Matching a desired maximum zone-centre phonon frequency without LO shift within a set of crystals that contain sulfur

Among 9 crystals that contain sulfur, one with a maximum zone-centre phonon frequency without LO shift of 344.03 cm⁻¹ (tolerance 8.00 cm⁻¹) is sought. Candidates are calculated one after the other with rev-vdW-DF2 in VASP 6.6.1. For all candidates, the mean atomic mass is known in advance. The values are as follows.

| candidate | structure | mean atomic mass (u) |
|---|---|---|
| ZnSnS2 | R3m | 62.1 |
| AlGePS | P3m1 | 40.7 |
| Li2S | antifluorite | 15.3 |
| GeSnTeS | R3m | 87.8 |
| PtSnSe2S2 | Cm | 89.3 |
| ZnHgS2 | P-3m1 | 82.5 |
| MoS2 | R3m | 53.4 |
| Al2SeS | Cm | 41.2 |
| CdS | NiAs type | 72.2 |

In earlier results for crystals that contain sulfur, crystals with a higher mean atomic mass were mostly found to have a lower maximum zone-centre phonon frequency without LO shift. This is taken into account when selecting the next candidate.

The search begins with GeSnTeS. Its calculated maximum zone-centre phonon frequency without LO shift is 195.48 cm⁻¹.

Since the value is too low, the next candidate is MoS2, with a lower mean atomic mass of 53.4 u. Its result is 456.66 cm⁻¹.

Following a straight line through the last two results, the target should lie near a mean atomic mass of 68.2 u. The closest remaining candidate, CdS at 72.2 u, gives 259.35 cm⁻¹.

From a linear estimate through the last two results, the target lies near a mean atomic mass of 64.1 u. The closest remaining candidate is ZnSnS2, at 62.1 u, which gives 339.38 cm⁻¹.

It matches the target of 344.03 cm⁻¹ within the tolerance, and the search stops after four runs.